In-plane stress of NbV (Cmmm) as a function of biaxial strain in the (010) plane

At what biaxial strain in the (010) plane does the in-plane stress of NbV (Cmmm) come to 2.69 GPa, within 0.50 GPa? To answer this, we carried out PBE calculations with CP2K. The setting can take only the values -2.4, -1.2, +1.2 and +2.4 %, and no other values were available for the calculations.

The first run, at -2.4 %, gives -5.85 GPa. At this point the value is too low. It is known that more stretching needs more tensile stress. Following this, we chose +1.2 %, which gives 2.40 GPa. This value is close enough to the target of 2.69 GPa, and no further runs are needed.